### Picking one of the crystals that contain nitrogen by its minimum direct gap

Among 10 crystals that contain nitrogen, we want one whose minimum direct gap is 3.0 eV, within 0.1 eV. The minimum direct gap comes from HSE06@PBE calculations in GPAW, one crystal at a time. We did not relax the structures with the same method. The relaxation was done before, with PBEsol.

The table below lists the known mean atomic mass of each candidate.

\begin{tabular}{lrr}
\hline
candidate & structure & mean atomic mass (u) \\
\hline
AlGa5N6 & P3m1 & 38 \\
Sr2BN2Cl & R-3m & 42 \\
InAlN2 & P4/mmm & 42 \\
SrTe2C2N2 & C2/c & 56 \\
Hf2SN2 & P6\_3/mmc & 83 \\
Al3BN4 & P-43m & 18 \\
Mg4AsNCl2 & I-4m2 & 32 \\
SrC2S2N2 & C2/c & 29 \\
Si5SnN8 & R-3m & 27 \\
SiGe5N8 & Cc & 36 \\
\hline
\end{tabular}

We use a trend from earlier results. In crystals that contain nitrogen, a higher mean atomic mass usually comes with a smaller minimum direct gap.

We start with Sr2BN2Cl. Its minimum direct gap comes out as 4.1 eV.

The result is too high, so we go to a higher mean atomic mass. The next candidate is SrTe2C2N2 (mean atomic mass 56 u). We get 3.2 eV.

Too high. We move to a higher mean atomic mass and choose Hf2SN2, whose mean atomic mass is 83 u. The result is 3.0 eV.

This matches the target of 3.0 eV. The search ends here.